## Searching among crystals that contain titanium for a given mean nearest-neighbour distance

Which of 14 crystals that contain titanium has a mean nearest-neighbour distance of 2.61 Å, within 0.03 Å? The mean nearest-neighbour distance is calculated with PET-OMat-S in UPET, one candidate at a time. The table lists the known mean atomic mass of every candidate.

```
candidate     structure  mean atomic mass (u)
Ti3CrCN3             Pm                 31.20
TiMoSe2           P-3m1                 75.44
TiCoBi     half-Heusler                105.26
Sr2TiCrO6        P4/mmm                 37.11
TiAlPdAs         Pmn2_1                 64.05
TiBe          CsCl type                 28.44
Li2TiWO6             R3                 34.16
HfTiO4             Pmmm                 48.39
Ca2TiMnO6        P4/mmm                 27.90
TiNbGe4            Amm2                 71.88
MgTi2O5            Cmcm                 25.00
TiNiSi            P-62m                 44.88
Hf2Ti2VN5        I4/mmm                 57.37
Ti2SiC         P6_3/mmc                 33.96
```

In earlier results for crystals that contain titanium, mean atomic mass and mean nearest-neighbour distance mostly rise together, a higher mean atomic mass coming with a larger mean nearest-neighbour distance. The next candidate is chosen accordingly. The search starts with Ti2SiC: 2.26 Å. That is too low, so a crystal with a higher mean atomic mass comes next: Hf2Ti2VN5, with 57.37 u. It gives 2.09 Å. The step to Hf2Ti2VN5 went away from the target despite the rule of thumb. Since the mean atomic mass is not all that counts, the search goes on. Since the value is too low, I move to TiCoBi, whose mean atomic mass is higher at 105.26 u. The result is 2.61 Å. That meets the target of 2.61 Å, and the search stops after three runs.